I want to know at which biaxial strain in the (100) plane the volume per atom of WMo3Se6S2 (Cm) comes to 19.500 Å³, within 0.070 Å³. To find out, I run PET-MAD-S 1.6+D3(BJ) calculations in UPET. For this question, I am limited to -4.5, -3, -1.5 and 0 %.

I begin at -3 %, which gives 19.101 Å³. My result is too low at this point. Since stretching a crystal usually gives it more volume, the next setting should be -1.5 %. It gives 19.546 Å³. That meets the tolerance, and the search is complete. Between the runs, an interpolation places exactly 19.500 Å³ at roughly -1.66 %.